Finding the biaxial strain in the (0001) plane that gives Cd3TeSe2 (P3m1) a chosen mean nearest-neighbour distance

The task: find the biaxial strain in the (0001) plane at which Cd3TeSe2 (P3m1) has a mean nearest-neighbour distance of 2.701 Å, within 0.001 Å. We calculate with r2SCAN in the unnamed plane-wave code. The answer has to come from a fixed set of settings, because runs are possible only at 0, +1, +2 and +3 %.

We start with +2 % and obtain 2.695 Å. So far the result is too low. We know that stretching a crystal usually moves its atoms apart. This points us to +3 %, and the run there gives 2.701 Å. This result meets the target within the tolerance, and the search ends.